We determine the strain along [0001] under uniaxial stress for which the band gap of InAlN2 (P3m1) equals 0.868 eV within 0.006 eV, and we do so by running PBEsol+D3(BJ) calculations in Quantum ESPRESSO 7.5. The calculations use crystal structures that we relax beforehand with PBEsol. For this question, the available settings are 0, +0.5, +1 and +1.5 %, and we cannot compute any values in between.

We begin with a run at 0 %, which gives 0.910 eV. I start at one end of the range, and the result is too high. This leaves settings on one side only. With +1 %, the value becomes 0.830 eV. From a linear estimate based on the last two runs, we expect the target near +0.53 %. We run at +0.5 %, the closest available setting, and obtain 0.871 eV. This lies within the tolerance of the target, so the search ends after three runs.